Which biaxial strain in the (001) plane gives SnPb3Te4 (P4/mmm) a minimum direct gap of 0.305 eV, within 0.010 eV? Runs with LDA in GPAW 26.7.0 settle this. The geometries used here come from relaxations with PBE. Restrict the search to -2.4, -1.2, 0, +1.2 and +2.4 %, since these are the only settings at which runs can be carried out.

At 0 % the result is 0.363 eV.

This is too high, and one run does not show which way to go, so a second run is made at -2.4 %. It gives 0.214 eV.

A straight line through the two latest results meets the target near -0.9 %, so the next run is at -1.2 %: 0.305 eV.

That is close enough to the target, so we stop here.